# A screen of crystals that contain sodium for a chosen minimum direct gap

We search 12 crystals that contain sodium for one with a minimum direct gap of 3.8 eV, within 0.2 eV, computing candidates one by one with HSE06@PBE in GPAW 26.7.0. All crystal structures used here come from an earlier relaxation with LDA. The table below lists the mean atomic mass of each candidate, which is already known.

| candidate | mean atomic mass (u) |
|---|---|
| Na3PS4 (P-42_1c) | 28.5 |
| NaBiS2 (I4_1/amd) | 74.0 |
| NaLaZr2O6 (Cm) | 44.0 |
| Na2Bi2Se3S (Imm2) | 91.6 |
| NaLi3S2 (Fd-3m) | 18.0 |
| Na2H2SeO (Pm) | 23.8 |
| NaF (rock salt) | 21.0 |
| Na4Br2O (I4/mmm) | 38.3 |
| NaZrNbPbO6 (F-43m) | 51.0 |
| NaYAsBr (R3m) | 66.7 |
| NaLaZr2O6 (Fm-3m) | 44.0 |
| NaNbO3 (P4/mbm) | 32.8 |

Earlier results for crystals that contain sodium show that those with a higher mean atomic mass mostly have a smaller minimum direct gap. This guides the choice of candidates.

The first candidate is Na3PS4, with a minimum direct gap of 3.2 eV. With the result too low, we turn to NaF, which has a lower mean atomic mass (21.0 u). Result: 8.9 eV. A linear estimate based on the last two results gives a mean atomic mass of about 27.7 u. Of the remaining crystals, Na2H2SeO is closest at 23.8 u, and its result is 3.9 eV. Here the search ends, since this is the crystal that was looked for.